### Screening of arsenic-doped crystals that contain selenium for a given substitution energy

We ask which of 14 arsenic-doped crystals that contain selenium has a substitution energy of 1.060 eV, within 0.050 eV. We compute the substitution energy for one candidate at a time with PET-OMat-S in UPET 0.3.1.

The following table lists the change in volume per atom of every candidate from earlier calculations.

| candidate | crystal structure | defect | change in volume (%) |
|---|---|---|---|
| ZnCd3Se4 | P-43m | As-doped, cell of 32 atoms | 0.185 |
| Zn2Cd4Se3S3 | P3m1 | As-doped, cell of 36 atoms | 0.840 |
| Mg2Pb4Se3S3 | Cm | As-doped, cell of 24 atoms | 0.435 |
| MgPbSeS | R3m | As-doped, cell of 28 atoms | 0.765 |
| NbCu3Se4 | P-43m | As-doped, cell of 32 atoms | -0.067 |
| CdCu2SnTe2Se2 | Fmm2 | As-doped, cell of 32 atoms | -1.548 |
| Zn2SeS | R3m | As-doped, cell of 28 atoms | 1.411 |
| Al4Te2SeS | Pm | As-doped, cell of 32 atoms | 1.262 |
| LiPSe2 | Cc | As-doped, +2.4% biaxial strain in the (100) plane, cell of 32 atoms | -0.037 |
| Cd4Se3S | P-43m | As-doped, cell of 32 atoms | 0.961 |
| Zr2Hf2Si4Se3S | I4mm | As-doped, cell of 48 atoms | 0.339 |
| LaCuSeO | P4/nmm | As-doped, cell of 32 atoms | 0.073 |
| Ag4SeS | Amm2 | As-doped, cell of 24 atoms | 0.796 |
| Cd2TeSe | P-4m2 | As-doped, −2.4% biaxial strain in the (001) plane, cell of 32 atoms | -0.800 |

The choice of candidates follows a trend in earlier results for arsenic-doped crystals that contain selenium. There, a larger change in volume per atom mostly comes with a higher substitution energy.

The first candidate is As-doped Mg2Pb4Se3S3. Its substitution energy comes out as 1.568 eV.

The result is too high. We therefore pick a crystal with a smaller change in volume per atom: As-doped NbCu3Se4, at -0.067 %. It gives 1.345 eV.

A linear estimate from the last two results suggests a change in volume per atom near -0.709 %. The closest remaining candidate is As-doped Cd2TeSe, with -0.800 %. Its result is 1.059 eV.

This lies within the tolerance, so this crystal is the one looked for.